The question here is at which share of Sb replaced by P the mean nearest-neighbour distance of GaInSb2 (P3m1) reaches 2.7013 Å, within 0.0100 Å. We answer it with PBEsol calculations in VASP. Only the following settings are available for runs: 0, 16.7, 50, 83.3 and 100 %.

At 16.7 %, the first calculation comes out at 2.5811 Å. This is too low. To find out which way the value moves, we make a second run at 0 % and get 2.6982 Å. This is within the tolerance of the target, so the search stops here.